Using optB86b-vdW in VASP, we seek the thickness of a film with (001) faces for which the mean nearest-neighbour distance of WSi2 (I4/mmm) comes to 2.5361 Å, allowing a tolerance of 0.0020 Å. Only the settings 3.9, 7.8, 11.7 and 15.6 Å were available for the calculations, and any answer must be drawn from them.

Starting at 11.7 Å, the calculation returns 2.5737 Å. Since the value is too high and one point gives no direction, we try 3.9 Å next, which yields 2.5364 Å. This meets the target of 2.5361 Å within the tolerance, and the search stops.